A crystal with a density of 5.27 g/cm³, to within 0.20 g/cm³, is to be found among 10 crystals of two elements. Each candidate is calculated in turn with revTPSS in VASP. The following table gives the known mean atomic mass of each candidate.

```
candidate           mean atomic mass (u)
WS2 (I-42d)                         82.7
CaGe2 (R-3m)                        61.8
PdRu (P4/nmm)                      103.7
LiAl3 (Cu3Au type)                  22.0
LaBi (rock salt)                   173.9
BAs (zinc blende)                   42.9
Mg3Sb2 (P-3m1)                      63.3
Fe3Ge (Cu3Au type)                  60.0
LaAs (rock salt)                   106.9
AlAs (wurtzite)                     51.0
```

Earlier results for crystals of two elements show that those with a higher mean atomic mass mostly have a higher density. This was used to guide the choice of candidates.

The first candidate is PdRu, and its density comes out as 12.27 g/cm³.

A crystal with a lower mean atomic mass is required, as the last value is too high. LiAl3, whose mean atomic mass is 22.0 u, yields 2.28 g/cm³.

A straight line through the last two results puts the target at a mean atomic mass of about 46.5 u. Of the remaining candidates, BAs comes closest with 42.9 u, and it gives 5.20 g/cm³.

The target 5.27 g/cm³ is thereby met, so this crystal was taken as the one looked for.